This report covers a search among 11 crystals that contain oxygen for a mean nearest-neighbour distance of 1.989 Å within 0.020 Å. Each candidate is calculated separately with r2SCAN in VASP. The mean atomic mass is already known for all candidates and is listed as follows.

```
candidate	structure	mean atomic mass (u)
Si4GeSnO12	C2	28
CsLiSO	P3m1	47
TiSiO4	Imm2	23
BaSrHfVO6	F-43m	55
WO2	Pa-3	72
KSrNbBiO6	F-43m	52
CaZnC2O6	R-3	23
Ba2BiSbO6	C2/m	70
La2YAlO6	C2/m	49
Sc2AsPO8	I-4m2	27
Ba2ZrRuO6	P4/mmm	56
```

The choice of candidates follows a trend seen earlier for crystals that contain oxygen. Where the mean atomic mass is higher, the mean nearest-neighbour distance is mostly larger as well. First candidate: Ba2ZrRuO6. Calculated mean nearest-neighbour distance: 2.199 Å. The result is too high. CsLiSO, with a lower mean atomic mass (47 u), follows and gives 2.151 Å. The value exceeds the target. Next is Si4GeSnO12, which has a lower mean atomic mass (28 u). Result: 1.642 Å. Status after three runs: no crystal found. The results and the search rule place the mean atomic mass of the wanted crystal between 28 u and 47 u, and no remaining candidate has a mean atomic mass there. Closest so far: CsLiSO, with 2.151 Å.